# Screening of crystals of space group Pm for transverse speed of sound

The aim is to find, among 10 crystals of space group Pm, one with a transverse speed of sound of 2.49 km/s to within 0.06 km/s. Candidates are calculated one after another using MACE-MPA-0 in MACE.

Listed below is the mean atomic mass of each candidate, known before the search.

<table>
<tr><th>candidate</th><th>mean atomic mass (u)</th></tr>
<tr><td>Ti2V2Si3Ge</td><td>44</td></tr>
<tr><td>Ni4Pt4Si5Ge3</td><td>86</td></tr>
<tr><td>Co2Ni2SiGe3</td><td>60</td></tr>
<tr><td>Ta2NbPN2</td><td>86</td></tr>
<tr><td>AlGa2InBi2As2</td><td>106</td></tr>
<tr><td>GaIn3SbAs2P</td><td>90</td></tr>
<tr><td>AlGa2As2P</td><td>58</td></tr>
<tr><td>AlGa2SbAs2</td><td>73</td></tr>
<tr><td>Ni4SiSn3</td><td>77</td></tr>
<tr><td>YAl2GaN4</td><td>34</td></tr>
</table>

Previous results show a trend within crystals of space group Pm: a higher mean atomic mass mostly goes with a lower transverse speed of sound. The search uses this to choose.

For the first candidate, GaIn3SbAs2P, the transverse speed of sound comes out as 2.09 km/s. Because the last result is too low, Ni4SiSn3 is chosen next for its lower mean atomic mass, 77 u. It yields 2.03 km/s. Contrary to the rule of thumb, Ni4SiSn3 gives a value further from the target, which shows that the mean atomic mass is not the only factor. Further candidates are calculated. A lower mean atomic mass is needed after this low result, and Co2Ni2SiGe3, at 60 u, is calculated next, giving 2.96 km/s. The last two results, on a straight line, point to a mean atomic mass near 69 u. Among the candidates not yet calculated, AlGa2SbAs2 (73 u) lies nearest and gives 2.45 km/s. AlGa2SbAs2 meets the target with 2.45 km/s, after four runs.